Search over biaxial strain in the (001) plane for AlGa2As2P (C2). Goal: band gap 1.15 eV ± 0.02 eV. Each run uses PBE+D3(BJ) in GPAW 26.7.0. Structures: relaxed with PBEsol prior to these calculations. Runs are available only at 0, +0.75, +1.5 and +2.25 %.

First run, at +0.75 %: 1.25 eV. The value is too high, and one run does not show the direction. A second run at 0 % gives 1.35 eV. By a linear estimate the target lies at about +1.50 %. The next run is at the nearest available setting, +1.5 %: 1.15 eV. The target was 1.15 eV. This result is within tolerance, and the search stops here.